The aim is to identify, among 12 crystals of four elements, one with an effective electron mass of 0.78 mₑ (within 0.03 mₑ), calculating candidates one after another with r2SCAN+rVV10 in the unnamed code.

Earlier calculations provide the band gap of each candidate, as given in the table below.

| candidate | structure | band gap (eV) |
|---|---|---|
| Y2ScGaN4 | R3m | 0.9 |
| BaHf2PbO6 | P4/mmm | 3.9 |
| AlInBN3 | P3m1 | 1.4 |
| ZrCdBr2O2 | P4mm | 2.1 |
| Cd5TeSe3S | Imm2 | 0.9 |
| In6TeSe3S2 | Cm | 1.0 |
| ScAlGa2O6 | P1 | 3.8 |
| SiGe3Sn4O16 | Immm | 2.1 |
| Sc2TaVO8 | I-4 | 2.8 |
| TiZn2PbO6 | R3 | 2.1 |
| Cs2MgPbBr6 | Pmm2 | 2.3 |
| Y2ScAlO6 | P-6m2 | 3.6 |

Since, for crystals of four elements, a larger band gap has mostly been found together with a larger effective electron mass, this trend served as a guide for the choice.

To begin, Y2ScGaN4 is taken, giving an effective electron mass of 0.33 mₑ. Below target. Next is AlInBN3, chosen for its larger band gap (1.4 eV), with the result 0.28 mₑ. With AlInBN3, the result departs from the target instead of approaching it, so the band gap cannot be the only factor. Since the value falls short, a candidate with a larger band gap comes next. That is ZrCdBr2O2 (2.1 eV), which gives 0.42 mₑ. Joining the last two results by a straight line gives an estimated band gap of about 3.9 eV, and BaHf2PbO6, with 3.9 eV, is the closest candidate left. Its result is 0.80 mₑ. This crystal is therefore the one sought, and the search ends here.